This search varies the share of Ta replaced by Mo for TaSiGe (I4mm). The target is a mean nearest-neighbour distance of 2.698 Å, give or take 0.003 Å. The calculations use PBE in the unnamed plane-wave code. The runs are limited to 0, 25, 50, 75 and 100 %.

The first run, at 50 %, gives 2.692 Å. The value is below the target. The direction is not yet known, so a second run follows at 0 %. It gives 2.734 Å. The target lies between the results at 0 % and 50 %. The next run is at 25 %, between the two. It gives 2.707 Å. The search ends without a match. Settings 25 % and 50 % are neighbours, and 2.698 Å falls between their results. Neither lies within the tolerance. Closest is 50 %, which gives 2.692 Å. Interpolating between the two results gives about 40 %.